Finding a set mean nearest-neighbour distance among crystals of space group C2/m

Task: among 13 crystals of space group C2/m, find one with a mean nearest-neighbour distance of 2.272 Å, within 0.040 Å. Method: r2SCAN+D3(BJ). Program: the unnamed code. One candidate per run. For every candidate, the mean atomic mass is known in advance. It is listed below.

| candidate | mean atomic mass (u) |
|---|---|
| ScInN2 | 47 |
| Al2GaAg3O6 | 45 |
| BiSbTe3 | 143 |
| NbAlO4 | 31 |
| ZrTiSe4 | 76 |
| Sb4Te3S3 | 97 |
| HfTiSe4 | 90 |
| BiSbS3 | 85 |
| BiSbSe3 | 114 |
| AlGa3In2N6 | 46 |
| CaMgH4O4 | 13 |
| InSe | 97 |
| Hf2Te3S | 129 |

The choice uses a trend seen before in crystals of space group C2/m. Crystals of this kind with a higher mean atomic mass mostly have a larger mean nearest-neighbour distance.

The search starts with Sb4Te3S3. Result: 2.755 Å. This is too high. The next choice is ScInN2, whose mean atomic mass is lower, at 47 u. It gives 2.256 Å. It matches 2.272 Å within the tolerance. The search ends with this crystal.